The share of W replaced by Nb at which the formation energy of Ta3W5 (Pmmm) attains -0.031 eV/atom, to within 0.004 eV/atom, is to be determined. For this purpose, calculations are carried out with LDA using VASP 6.6.1. The settings open to calculation are restricted to 0, 20, 60, 80 and 100 %.

At 20 %, the first run yields -0.088 eV/atom. Because the value is too low and the direction of the required change is not yet known, a second calculation is performed at 0 %. The result is -0.092 eV/atom. The value moved away from the target. A run on the other side, at 80 %, follows and yields -0.012 eV/atom. From a straight line through the two most recent results, the target is expected at about 61 %. At 60 %, the closest setting available, -0.030 eV/atom is obtained. This value lies within the tolerance of the target, so the search is concluded after four runs.

All runs described in the preceding paragraphs are collected in the following table, in the order in which they were performed.

| share replaced (%) | formation energy (eV/atom) |
|---|---|
| 20 | -0.088 |
| 0 | -0.092 |
| 80 | -0.012 |
| 60 | -0.030 |